Let's find which of 14 crystals that contain tin reaches a volume per atom of 18.55 Å³, within 1.00 Å³. The volume per atom of each candidate comes from BLYP+D3(BJ) in VASP 6.6.1, one at a time. For each candidate the mean atomic mass is already available, as listed below.

```
candidate         structure  mean atomic mass (u)
SnTe              rock salt                123.16
Sr3SnO                Pm-3m                 79.51
Mn3SnN                Pm-3m                 59.51
SnTe            zinc blende                123.16
CsSnI3     cubic perovskite                126.46
SnO                  P4/nmm                 67.35
SnSe              rock salt                 98.84
Mn3SnH                Pm-3m                 56.91
SnO2                   Pnnm                 50.24
AlSn                WC type                 72.85
SnO2               I4_1/amd                 50.24
SnTe              CsCl type                123.16
Li3Sn                 Fm-3m                 34.88
SnO2                 rutile                 50.24
```

We can lean on what is known for crystals that contain tin. There, those with a higher mean atomic mass have mostly shown a larger volume per atom, and this guides the choice.

So we try SnO2 (I4_1/amd) first, and the volume per atom is 14.13 Å³. Too low. We go to a higher mean atomic mass and take Mn3SnN, whose mean atomic mass is 59.51 u. That gives 11.47 Å³. The rule of thumb doesn't hold for Mn3SnN: the result got further from the target, so other things matter besides the mean atomic mass. Since that's too low, we look for a higher mean atomic mass. For Sr3SnO the mean atomic mass is 79.51 u, and the result is 26.39 Å³. The linear estimate says a mean atomic mass of about 69.00 u. The best match left is SnO, with 67.35 u, and it comes out at 17.97 Å³. Since the result is within the tolerance of the target value, this is the crystal we wanted.